**Adjusting strain along [010] under uniaxial stress to reach a target mean nearest-neighbour distance in LiSiNO (Pca2_1)**

For LiSiNO (Pca2_1), we look for the strain along [010] under uniaxial stress that gives a mean nearest-neighbour distance of 1.718 Å within 0.001 Å. The mean nearest-neighbour distance is calculated with vdW-DF-C09, using SIESTA. Only the following settings can be used in a run: -3.6, -2.4, -1.2 and 0 %.

At -1.2 %, the first run gives 1.727 Å.

At this point the result is too high. It is known that stretching a crystal usually moves its atoms apart. Applying this, the next setting is -3.6 %, and the run gives 1.717 Å. This is within the tolerance, so the search ends.